Screening crystals of three elements for a target density

To find which of 15 crystals of three elements reaches a density of 7.62 g/cm³ within 0.20 g/cm³, candidates are calculated in turn with PBEsol in SIESTA 5.4.2.

The following table lists the candidates together with their known mean atomic mass.

```
candidate              mean atomic mass (u)
Nb2SnC (P6_3/mmc)                     79.13
Zn2PbBi (Pm)                         136.73
MnNiSb (I-4m2)                        78.46
Tl3AsSe3 (R3m)                       132.14
CdHg3S4 (P-43m)                      105.30
SrAu2S4 (I4_1/a)                      87.11
SnPb3Se4 (P4/mmm)                    132.02
NbV2C (Cmcm)                          51.70
PdWS4 (Imma)                          69.75
LiInSn (half-Heusler)                 80.16
CaMg2Sb2 (P-3m1)                      66.44
Sc3InN4 (C2/m)                        38.21
Al3Ga4As7 (R3m)                       63.16
Zr3Ti2Si3 (P6_3/mcm)                  56.71
NiCu8Pt3 (Pmmm)                       96.03
```

In earlier results for crystals of three elements, candidates with a higher mean atomic mass have mostly had a higher density. This is used here to narrow the choice.

The first candidate is Sc3InN4, and its density comes out as 5.47 g/cm³. The value is below the target. The next candidate therefore has a higher mean atomic mass: CaMg2Sb2, at 66.44 u, gives 3.95 g/cm³. The calculation for CaMg2Sb2 did not follow the rule of thumb, as its result lies further from the target. The mean atomic mass is thus only a rough guide, and the search proceeds. As the result falls short of the target, we turn to a crystal with a higher mean atomic mass, namely CdHg3S4 (105.30 u), which yields 6.86 g/cm³. To raise the value toward the target, we move to a higher mean atomic mass with SnPb3Se4, whose mean atomic mass is 132.02 u. Its result is 7.68 g/cm³. This is the crystal the search was looking for, so no further candidates need to be checked.